Calculations with HSE06@PBE in GPAW serve to find the biaxial strain in the (001) plane that brings the band gap of CsKH2F4 (I422) to 8.628 eV, to within 0.004 eV. Before these calculations, the geometries were relaxed with r2SCAN. Calculations are available only at -1.5, -0.75, 0, +0.75 and +1.5 %, so the answer must be chosen from these settings.

A first calculation at 0 % yields 8.611 eV. The value is below the target. As a single point gives no direction, the next run is at +1.5 %, which yields 8.640 eV. A straight line through the two latest results gives about +0.88 % for the target. The nearest available setting, +0.75 %, yields 8.625 eV. The target of 8.628 eV is thereby reached within the tolerance, after three runs in total.